Ni6Cu2PdSn3 (P-3m1): search over pressure for a target change in volume per atom

Goal: a change in volume per atom of −3.57 % for Ni6Cu2PdSn3 (P-3m1), within 0.10 %, by tuning the pressure. Calculations: PBE in the unnamed plane-wave code. The settings open to me are 1.5, 3, 4.5 and 6 GPa, and nothing else.

First setting tried: 3 GPa. Result: −1.88 %.

Above target. One run is not enough to choose a direction, so next is 1.5 GPa, giving −0.97 %.

A straight line through the last two runs reaches the target at about 5.8 GPa. The nearest setting available is 6 GPa, which gives −3.56 %.

That matches −3.57 % within tolerance. Done.